### Finding the biaxial strain in the (001) plane that gives Sc2HfGeO7 (Cm) the wanted volume per atom

To find the biaxial strain in the (001) plane that brings the volume per atom of Sc2HfGeO7 (Cm) to 13.8 Å³, within a tolerance of 0.1 Å³, a sequence of PET-MAD-S 1.6 calculations was run with UPET. Calculations are available only at -1, 0, +1 and +2 %, so the answer has to be drawn from these settings.

At +1 %, the initial calculation yields 13.6 Å³.

The result so far was too low, and since stretching a crystal usually gives it more volume, the next run used +2 %, which gave 13.8 Å³.

The result is therefore close enough to the target, and the search concluded after two runs.